Problem: at which biaxial strain in the (0001) plane does the strain normal to the plane of ScGe2SbTe5 (P3m1) reach 0.43 %, within 0.08 %? Calculations with rev-vdW-DF2 in VASP answer this. Runs can be carried out at -1, -0.5, +0.5 and +1 % and at no other setting.

First run: +1 %, result -0.79 %. The last result is too low, and a crystal that is stretched in a plane usually gets thinner across it. Accordingly, +0.5 % is tried next. It yields -0.39 %. The linear estimate from the last two runs is about -0.52 %. The next run is at the nearest setting, -0.5 %, and gives 0.42 %. The result lies within the tolerance, and the search stops here, after three runs.